For LiNbO2 (P6_3/mmc), the biaxial strain in the (11-20) plane is varied until the minimum optical phonon frequency lies within 0.4 cm⁻¹ of 64.4 cm⁻¹. The minimum optical phonon frequency at each setting is calculated with PBEsol in VASP. Runs are available only at -0.5, 0, +0.5 and +1 %.

We begin at 0 % and obtain 70.5 cm⁻¹. Too high, but one run gives no direction. A second run at +1 % yields 64.4 cm⁻¹. The result matches the target of 64.4 cm⁻¹ within the tolerance, so the search stops after two runs.